**Finding the share of Sn replaced by C that gives Si3Sn (P-4m2) its wanted density**

We ask at which share of Sn replaced by C the density of Si3Sn (P-4m2) reaches 3.479 g/cm³, within 0.040 g/cm³, and answer this with calculations using r2SCAN in the unnamed plane-wave code. Only the settings 0, 25, 50, 75 and 100 % enter the calculations, so the answer must come from among them.

The first run, at 100 %, gives 2.719 g/cm³. With the first run at the edge of the range and its value too low, every remaining candidate lies on one side. The search turns to 50 % and obtains 3.322 g/cm³. The last step goes the right way but not far enough, so the next run moves further, to 25 %, and gives 3.461 g/cm³. This meets the target of 3.479 g/cm³ within the tolerance, so no further runs are needed.